## Screening crystals that contain phosphorus by longitudinal speed of sound

The task: find one of 9 crystals that contain phosphorus whose longitudinal speed of sound is 5.88 km/s, within 0.10 km/s. We calculate candidates one by one with r2SCAN in VASP. Here is the volume per atom of each candidate, as known from earlier calculations.

```
candidate         volume per atom (Å³)
Cd2Ge2AsP3 (C2)                   23.1
Cd2Sn2AsP3 (C2)                   26.2
B4SbP3 (Amm2)                     13.2
In2AsP (P3m1)                     27.1
Al2BAsP2 (I-4m2)                  18.1
Ga3AsP2 (Imm2)                    21.0
K5Ca2P3 (I4/mmm)                  31.2
Al3As2P (I-4m2)                   22.0
Ga2InAs2P (Imm2)                  23.6
```

Earlier results for crystals that contain phosphorus show that those with a larger volume per atom mostly have a lower longitudinal speed of sound. We use this to guide the choice. We start with In2AsP. The result is 4.50 km/s. Too low. Cd2Ge2AsP3 has a smaller volume per atom, 23.1 Å³. Its result is 4.99 km/s. The value falls short. We choose Ga3AsP2, whose volume per atom of 21.0 Å³ is smaller. The calculation yields 5.85 km/s. This is the crystal we are looking for, so the search ends.